**Search over biaxial strain in the (110) plane for a target density of ZrO2 (I4_1/amd)**

The task is to find the biaxial strain in the (110) plane at which ZrO2 (I4_1/amd) has a density of 4.838 g/cm³, within 0.006 g/cm³. The calculations use PBEsol in the unnamed plane-wave code. Runs are possible only at -3, -2, -1 and 0 %.

The first run is at 0 % and gives 4.806 g/cm³. So far the value is too low. It is known that stretching a crystal usually lowers its density. This points to -2 % as the next setting. The result is 4.879 g/cm³. A linear estimate from the last two runs puts the target at about -0.9 %. The closest setting on offer is -1 %. It gives 4.841 g/cm³. The target is met at -1 %, with 4.841 g/cm³. That took three runs.